### ZnSnS2 (R-3m): finding the strain along [0001] under uniaxial stress that gives a chosen band gap

For ZnSnS2 (R-3m), the aim is a band gap of 0.85 eV within 0.01 eV. The strain along [0001] under uniaxial stress is varied, and each setting is calculated with rev-vdW-DF2 in Quantum ESPRESSO 7.5. The available settings for this search are 0, +1, +2 and +3 %, so the answer has to be taken from these alone.

The first run, at +1 %, gives 0.79 eV. The value is below the target. Since one run alone does not indicate the direction, we try 0 %, which gives 0.72 eV. Drawing a straight line through the two most recent points gives roughly +1.9 % for the target. The closest setting we can use is +2 %, and it yields 0.85 eV. Since this matches the target of 0.85 eV within the tolerance, no further runs are needed.